At which pressure does the lattice parameter b of ZrTi6PtSi8 (Pm) reach 3.6839 Å, within 0.0020 Å? Calculations with r2SCAN in VASP answer this. Runs are possible only at 0, 2.5, 5 and 7.5 GPa.

Starting at 2.5 GPa, the result is 3.6725 Å. So far the value is too low. Given that pressure usually shortens the lattice parameters, 0 GPa is run next and produces 3.6832 Å. That is close enough to 3.6839 Å, and no further runs are made.